This search looks for the biaxial strain in the (0001) plane that brings the volume per atom of AlBiO3 (R3m) to 10.32 Å³ within 0.04 Å³. All runs use LDA in SIESTA 5.4.2. For now, the runs are limited to the settings -2.4, -1.2, 0, +1.2 and +2.4 %.

The search begins at +1.2 %, which gives 10.88 Å³. So far the result is too high. It is known that stretching a crystal usually gives it more volume. Following this, the search moves to 0 % and obtains 10.67 Å³.

A straight line through the last two runs reaches the target at about -2.0 %. The nearest available setting is -2.4 %, which gives 10.25 Å³. Since -2.4 % and 0 % bracket the target, -1.2 % is tried next and gives 10.45 Å³. At this point the search stops with no setting inside the tolerance. For the neighbours -2.4 % and -1.2 % the results enclose 10.32 Å³, and the nearer one is -2.4 %, with 10.25 Å³. Drawing a straight line between the two results gives about -2.0 % for the target.